Searching crystals that contain potassium for a target volume per atom

The aim is to find, among 10 crystals that contain potassium, a crystal with a volume per atom of 32.92 Å³, accepted within 1.00 Å³. Each candidate is calculated separately with SevenNet-0, using SevenNet 0.13.0. For all candidates, the mean atomic mass is available before the search begins. The values are as follows.

\begin{tabular}{lrr}
\hline
candidate & structure & mean atomic mass (u) \\
\hline
KLiNb2O6 & R32 & 32.8 \\
Rb3K3Au2O2 & P-4m2 & 80.0 \\
K2AgBi & Cmcm & 98.8 \\
K4HBr3 & P4/mmm & 49.6 \\
KNaGa2O4 & P1 & 33.2 \\
KSbF6 & Fm-3m & 34.4 \\
KGaSO & Pmm2 & 39.2 \\
K2CaSiO4 & I-42m & 26.3 \\
KLi4TaO5 & P-1 & 29.8 \\
K2Au2I3Br3 & Fmm2 & 109.3 \\
\hline
\end{tabular}

Among crystals that contain potassium, a higher mean atomic mass has mostly gone with a larger volume per atom in earlier results. This trend guides the choice of candidates.

The first crystal to be calculated is KLiNb2O6, and the result is 12.59 Å³. To bring the value up, the next candidate should have a higher mean atomic mass. The choice is K2AgBi, at 98.8 u, which gives 36.64 Å³. From the last two points, a straight line predicts a mean atomic mass of roughly 88.6 u. The nearest remaining crystal is Rb3K3Au2O2, with 80.0 u. It yields 32.90 Å³. The search is complete after three runs, because this crystal matches the target within the tolerance.